For LaScB2O6 (R-3) we ask which strain along [11-20] under uniaxial stress gives a uniaxial stress of 1.64 GPa within 0.20 GPa. The answer comes from a series of PBEsol calculations carried out in VASP 6.6.1. Only -1.5, -0.75, +0.75 and +1.5 % can be chosen as settings for a run.

The first run, at −0.75 %, gives −1.10 GPa.

The value so far is too low. Since more stretching needs more tensile stress, the next run uses +1.5 %, which gives 2.35 GPa.

Fitting a straight line through the last two results gives about +1.04 %. The next run is at +0.75 %, as close as we can get, and it gives 1.15 GPa.

The settings +0.75 % and +1.5 % are neighbours, and 1.64 GPa lies between their results. Since neither is close enough, we report +0.75 % as the nearest, with 1.15 GPa. A straight line between the two results would give 1.64 GPa at about +1.06 %.

For reference, all of these runs are collected here in the order they were carried out.

\begin{tabular}{lr}
\hline
strain (\%) & uniaxial stress (GPa) \\
\hline
-0.75 & -1.10 \\
1.5 & 2.35 \\
0.75 & 1.15 \\
\hline
\end{tabular}